# Crystals that contain oxygen with a prescribed density

Which of 10 crystals that contain oxygen reaches a density of 6.4 g/cm³, within 0.1 g/cm³? Each candidate is calculated in turn with PBE+D3 in CP2K. The mean atomic mass of each candidate is already known and is listed below.

```
candidate  structure  mean atomic mass (u)
ZnCO3           R-3c                    25
CdSnO2        P4/nmm                    66
MgIn2GeO6         R3                    42
MgZnSn2O4       I4mm                    49
TeO2        P4_32_12                    53
BaAu2O4       I4_1/a                    85
SiGe2SnO8       Pmmm                    35
AlPO4            I-4                    20
ZnO           P6_3mc                    41
Mg3ZnO4        Pm-3m                    25
```

Earlier results for crystals that contain oxygen show that those with a higher mean atomic mass mostly have a higher density. The choice of candidate follows this rule.

1. For Mg3ZnO4, the first candidate, the density comes out as 4.3 g/cm³.
2. This result is too low, so a crystal with a higher mean atomic mass is taken next: MgZnSn2O4, with a mean atomic mass of 49 u. It gives 4.7 g/cm³.
3. The result is too low, which points to a higher mean atomic mass. The next candidate is therefore BaAu2O4, with a mean atomic mass of 85 u, and it gives 8.8 g/cm³.
4. A linear estimate from the last two results places the target near a mean atomic mass of 64 u. The closest remaining candidate is CdSnO2 (66 u), which gives 6.4 g/cm³.

With this value inside the tolerance, the search is complete after four runs.